**WMoTe2Se2 (P-6m2): dependence of the minimum direct gap on biaxial strain in the (0001) plane**

Calculations with PBE+D3(BJ) in VASP 6.6.1 were used to find the biaxial strain in the (0001) plane that brings the minimum direct gap of WMoTe2Se2 (P-6m2) to 0.38 eV within 0.01 eV. Calculations are available only at -0.75, 0, +0.75 and +1.5 %.

Starting at 0 %, the calculation gives 0.54 eV. Since the result exceeds the target and one run does not indicate the direction, a second calculation was made at +0.75 %. It yields 0.46 eV.

A straight line through the last two runs reaches the target at about +1.50 %. The nearest available setting is +1.5 %, which gives 0.38 eV. This value lies within the tolerance of the target, and the search stops here.